**Which of the films that contain hafnium has the wanted electron affinity?**

We search 9 films that contain hafnium for a crystal whose electron affinity is 1.9 eV to within 0.1 eV. Each candidate is calculated separately with HSE06@PBE, using GPAW 26.7.0. The crystal structures used here had been relaxed beforehand with r2SCAN.

From earlier calculations we already know the band gap of every candidate, as the following table shows.

| candidate | crystal structure | film | band gap (eV) |
|---|---|---|---|
| ZrHf3O8(100) | Cmmm | 10.3 Å | 4.59 |
| HfGeO4(010) | Cmmm | 9.9 Å | 2.71 |
| Hf2N2O(101) | I4/mmm | 11.2 Å | 3.55 |
| ZrHfO4(001) | P-42_1m | 6.4 Å | 5.89 |
| ZrHfS4(100) | I-4m2 | 7.6 Å | 1.88 |
| HfSiO4(010) | Cmmm | 13.1 Å | 3.58 |
| ZrHfSe4(010) | P2_1/m | 7.9 Å | 1.79 |
| K4HfCS6(010) | Imm2 | 17.0 Å | 2.72 |
| MgHf2O5(001) | Cmcm | 5.2 Å | 4.84 |

Earlier results for films that contain hafnium show that those with a larger band gap mostly have a smaller electron affinity, and we use this to guide the choice.

The first candidate is ZrHfSe4(010), and its electron affinity comes out as 3.8 eV.

This is too high, so we move to a crystal with a larger band gap: HfSiO4(010), with 3.58 eV. It gives 4.9 eV.

This goes against the rule: HfSiO4(010) is further from the target, not closer. The band gap evidently does not decide everything, and the search goes on. Because the last result is too high, the next choice is ZrHfO4(001), a crystal with a larger band gap (5.89 eV). It gives 1.7 eV.

Because the last result is too low, the next choice is MgHf2O5(001), a crystal with a smaller band gap (4.84 eV). It gives 1.9 eV.

This crystal therefore meets the target of 1.9 eV, and the search is complete.